This section determines which biaxial strain in the (001) plane brings the volume per atom of Ti2NbWO8 (Cm) to 12.322 Å³ within 0.010 Å³, using r2SCAN in the unnamed code. Calculations are available only at -0.5, 0, +0.5 and +1 %.

Beginning at 0 %, the calculation returns 12.417 Å³. So far the value is too high. It is known that stretching a crystal usually gives it more volume. The next run accordingly used −0.5 % and obtained 12.325 Å³. The value falls within the tolerance, which ends the search after two runs.